Among 10 crystals of space group P2_1/c, a crystal with a band gap of 2.3 eV, within 0.1 eV, was sought. Candidates were calculated one after another using PBEsol in CP2K 2026.2. The crystal structures had been relaxed with r2SCAN before these calculations. For each candidate, the mean atomic mass was known beforehand:

```json
[
  {"candidate": "TaIrO4", "mean atomic mass (u)": 73},
  {"candidate": "NbSbO4", "mean atomic mass (u)": 46},
  {"candidate": "TiGeO4", "mean atomic mass (u)": 31},
  {"candidate": "HfO2", "mean atomic mass (u)": 70},
  {"candidate": "AuP2", "mean atomic mass (u)": 86},
  {"candidate": "GeSnO4", "mean atomic mass (u)": 43},
  {"candidate": "TiO2", "mean atomic mass (u)": 27},
  {"candidate": "ZrO2", "mean atomic mass (u)": 41},
  {"candidate": "AgP2", "mean atomic mass (u)": 57},
  {"candidate": "LuScAl2S6", "mean atomic mass (u)": 47}
]
```

Among crystals of space group P2_1/c, a higher mean atomic mass had mostly gone with a smaller band gap in earlier results, and the choice was guided by this.

TaIrO4 was calculated first and gave 0.2 eV.

Being too low, the value called for a crystal with a lower mean atomic mass. NbSbO4, at 46 u, was chosen and gave 2.2 eV.

This crystal met the tolerance, and the search ended with it. In total, two runs were made.